## Finding a crystal with a wanted electron affinity among films with (010) faces

This search goes through 14 films with (010) faces to find one with an electron affinity of 3.6 eV, within 0.1 eV. The electron affinity is calculated with PBE in GPAW 26.7.0 with local orbitals, one candidate at a time. The structures used here were relaxed beforehand with a different method, PBEsol.

Before we start, let's look at the band gap of each candidate, as found in earlier calculations.

| candidate | crystal structure | film | band gap (eV) |
|---|---|---|---|
| InAlN2(010) | – | 12 Å, In at the surface | 1.01 |
| Sc2TiSiO7(010) | Cm | 13.0 Å | 3.72 |
| Hf2WO6(010) | – | 8 Å, W at the surface | 1.50 |
| GaCuSeS(010) | Cc | 3.8 Å | 2.15 |
| ScAl2InN4(010) | – | 12 Å, Sc at the surface | 1.27 |
| Na2Zn2S3(010) | P2_1/c | 7.1 Å | 2.44 |
| ZrHfO4(010) | Pmmn | 5.4 Å | 2.38 |
| SnSiO4(010) | Cmmm | 12.9 Å | 1.42 |
| OsSbSe(010) | P2_1/c | 12.6 Å | 0.24 |
| HfO2(010) | – | 8 Å, Hf at the surface | 1.91 |
| Al2GaInN4(010) | – | 12 Å, Ga at the surface | 1.36 |
| ZrHf2O6(010) | – | 8 Å, Zr at the surface | 2.02 |
| Cu2BrCl(010) | Pmc2_1 | 6.6 Å | 1.35 |
| Si2GeN4(010) | P2_1/m | 4.5 Å | 0.69 |

Since earlier results for films with (010) faces show that a larger band gap mostly comes with a smaller electron affinity, the band gap gives us a hint about where to look.

Starting with Si2GeN4(010), the calculation yields 5.1 eV.

That is too high, so next is a crystal with a larger band gap: HfO2(010), at 1.91 eV. It gives 1.9 eV.

Using a straight line through the two latest results, the estimate is a band gap of about 1.26 eV. Of the candidates left, ScAl2InN4(010) (1.27 eV) is closest, and its result is 2.3 eV.

That falls short, so the next candidate is InAlN2(010), with a smaller band gap of 1.01 eV. Its result is 4.1 eV.

After four runs, it is time to take stock. The rule behind the search, together with the results we have, places the wanted band gap between 1.01 eV and 1.27 eV. No candidate that is still untried lies in that range. Of everything computed, InAlN2(010) came nearest, at 4.1 eV.